Among 11 crystals of four elements, one with a longitudinal speed of sound of 6.88 km/s, within 0.10 km/s, was sought. Candidates were calculated one after another with PBEsol in the unnamed plane-wave code. Each candidate's mean nearest-neighbour distance, as obtained in earlier calculations, is given in the following table.

```
candidate             mean nearest-neighbour distance (Å)
Ca2Mg4TeS5 (C2/m)                                  2.6594
Pb6Te2Se3S (P3m1)                                  3.0678
HfNb2Mo3N6 (P-62m)                                 2.1832
Hf2TiC2N (P3m1)                                    2.2185
ZnAl2SiAs4 (I-42m)                                 2.3976
Na2GaCoO4 (C2/m)                                   2.0437
ZnBe2Cd3Te6 (P1)                                   2.5419
Ga3In3SbAs5 (Cm)                                   2.5121
ZnGeSbP (I2_12_12_1)                               2.4360
BaSrSbCl (P4/mmm)                                  3.2653
Zn4CdTe4Se (Imm2)                                  2.5719
```

For crystals of four elements, earlier results indicated that the longitudinal speed of sound was mostly lower when the mean nearest-neighbour distance was larger. Candidates were picked on that basis.

The search began with Pb6Te2Se3S, which gave 3.29 km/s.

The result lay below the target. The next candidate, Hf2TiC2N, had a smaller mean nearest-neighbour distance (2.2185 Å) and gave 6.91 km/s.

After two runs, Hf2TiC2N gave 6.91 km/s, meeting the target of 6.88 km/s.